A wanted minimum direct gap and where to find it among crystals that contain aluminium

Among 9 crystals that contain aluminium, we look for one whose minimum direct gap equals 5.78 eV to within 0.20 eV. The minimum direct gap is calculated with RPBE in SIESTA, one candidate after another. Before these calculations were made, the crystal structures had been relaxed with a different method, PBEsol.

We already know the mean atomic mass of all the candidates, and it is given in the following table.

| candidate | structure | mean atomic mass (u) |
|---|---|---|
| Al2Ga2InSb5 | R3m | 91.70 |
| TaNbAl2S8 | C2 | 48.69 |
| Sr2AlBiO6 | Fm-3m | 50.72 |
| Al2AsP | R3m | 39.96 |
| Al2SiO5 | C2/c | 20.26 |
| Al4Ga4As5P3 | Pm | 53.40 |
| AlGa3In2As6 | P31m | 76.28 |
| ScAlO3 | R3c | 23.99 |
| Zn3AlInO6 | R3m | 39.45 |

Among crystals that contain aluminium, a higher mean atomic mass has mostly gone together with a smaller minimum direct gap in earlier results. We use this trend to decide which candidate to try next. Beginning with Zn3AlInO6, we find a minimum direct gap of 1.69 eV. Since the value is too low, the search turns to a lower mean atomic mass, choosing Al2SiO5 (20.26 u). It gives 5.82 eV. The result lies close enough to the target of 5.78 eV, and this crystal is therefore the one sought.